# Adjusting pressure to reach a set minimum direct gap in SiC (wurtzite)

For SiC (wurtzite), the pressure was sought at which the minimum direct gap equalled 4.03 eV to within 0.01 eV. The runs used PBE in VASP. The set of settings at which runs could be made was restricted to 0, 5, 10 and 15 GPa.

At 0 GPa, the first run gave 3.94 eV. A value that was too low came from the first run, which had used the setting at the end of the range. The search therefore continued with 10 GPa on the only side left, and this run gave 4.02 eV. The result lay close enough to the target of 4.03 eV, so the search stopped here.